The task is to find out at which share of Li replaced by Na the shear modulus of LiCl (rock salt) equals 20.7 GPa, within 0.4 GPa, using calculations with PBEsol in VASP. Only the settings 0, 25, 50, 75 and 100 % can be used for the runs, so we have to pick from this list.

We start at 75 % and get 16.6 GPa. Since the value is too low and we do not yet know which way to go, we add a run at 50 %, which gives 18.4 GPa. A straight line through the last two runs reaches the target at about 18 %. The nearest setting available is 25 %, and it gives 20.7 GPa. Good, that lies within the tolerance of the target value. The search ends here.